Among 12 crystals that contain tellurium, a crystal is sought with an elastic constant C44 of 19 GPa, within a tolerance of 1 GPa. The elastic constant C44 of each candidate is calculated in turn with Stillinger-Weber, using LAMMPS. The table below lists the volume per atom of each candidate, taken from earlier calculations.

```
candidate            volume per atom (Å³)
Zn4TeSeS2 (R3m)                     22.92
Zn5Te2SeS2 (R3m)                    23.93
Cd2TeS (P-4m2)                      29.13
Hg6Te3SeS2 (P31m)                   29.62
Cd4Hg4Te3Se4S (R3m)                 29.72
CdHg3TeS3 (P3m1)                    26.87
Zn3HgTe2SeS (P3m1)                  25.83
Cd6TeSe3S2 (P31m)                   27.63
Hg4TeS3 (P3m1)                      26.93
Cd6TeS5 (P31m)                      26.19
Zn2CdHg3Te6 (P3m1)                  31.81
Zn6TeSe4S (P3m1)                    23.42
```

For crystals that contain tellurium, earlier results suggest that a larger volume per atom usually accompanies a lower elastic constant C44, and the candidates are chosen with this in mind.

The first calculation, for CdHg3TeS3, gives an elastic constant C44 of 21 GPa. To lower the result, the search moves to a larger volume per atom, selecting Cd6TeSe3S2 (27.63 Å³). The value obtained is 29 GPa. Against the expected tendency, Cd6TeSe3S2 lies further from the target than before. The volume per atom evidently does not determine the outcome on its own, and the search proceeds. Since the value exceeds the target, the next candidate should have a larger volume per atom. The choice falls on Zn2CdHg3Te6 (31.81 Å³), which gives 14 GPa. A straight line through the preceding two results meets the target at a volume per atom of approximately 30.42 Å³. The candidate closest to this is Cd4Hg4Te3Se4S, with 29.72 Å³, and it yields 19 GPa. This identifies the crystal sought, and the search concludes after four runs.